The aim is to find the biaxial strain in the (100) plane at which MnFeGe4 (I422) attains a strain normal to the plane of -2.18 % (tolerance 0.20 %). Calculations with SevenNet-l3i5 in SevenNet are used to answer this. Results can be obtained at -2, -1, +1 and +2 %. Intermediate or additional settings are not available.

The first run, at +1 %, gives -1.14 %. At this stage the result is too high. It is known that a crystal that is stretched in a plane usually gets thinner across it. The search therefore moves to +2 %, where the value is -2.20 %.

With this result inside the tolerance, the search stops. By interpolation, a value of precisely -2.18 % corresponds to roughly +1.98 %.